# Candidates among crystals of space group P3m1 with a prescribed density of states near the Fermi level

A crystal with a density of states near the Fermi level of 0.063 states/eV per atom, to within 0.010 states/eV per atom, is to be found among 10 crystals of space group P3m1. Each candidate is calculated in turn with RPBE in GPAW 26.7.0. Relaxation of the crystal structures had been carried out with r2SCAN in advance. Known values of the mean atomic mass for the candidates are given in the following table.

| candidate | mean atomic mass (u) |
|---|---|
| GaInSbN | 80.08 |
| WSiC2 | 58.99 |
| WGeC2 | 70.12 |
| SiSn2Pb5 | 162.69 |
| TaWC2 | 97.20 |
| Si2Ge5Sn | 67.25 |
| SiGe5Sn2 | 78.58 |
| AlInSbN | 69.39 |
| Ta3VC2 | 102.97 |
| Ga2PN | 46.11 |

In the earlier results for crystals of space group P3m1, the density of states near the Fermi level was mostly higher for crystals whose mean atomic mass is higher. This trend guided the order in which candidates were examined.

The first candidate is AlInSbN, and its density of states near the Fermi level comes out as 0.209 states/eV per atom. A crystal with a lower mean atomic mass is required, as the last value is too high. Ga2PN, whose mean atomic mass is 46.11 u, yields 0.067 states/eV per atom. The target 0.063 states/eV per atom is thereby met, so this crystal was taken as the one looked for.